Finding the strain along [100] under uniaxial stress that gives ZnBeS2 (P-4m2) a chosen volume per atom

We seek the strain along [100] under uniaxial stress at which ZnBeS2 (P-4m2) has a volume per atom of 16.50 Å³, to within 0.02 Å³, and we use PBEsol in VASP to find it. Our calculations admit no settings other than -3.6, -2.4, -1.2 and 0 %.

At -2.4 %, the starting point, the calculation yields 16.40 Å³.

The value so far is too low. Since stretching a crystal usually gives it more volume, the next run moves to -1.2 %, which gives 16.50 Å³.

Here the result reaches the target of 16.50 Å³ within the tolerance, and the search ends.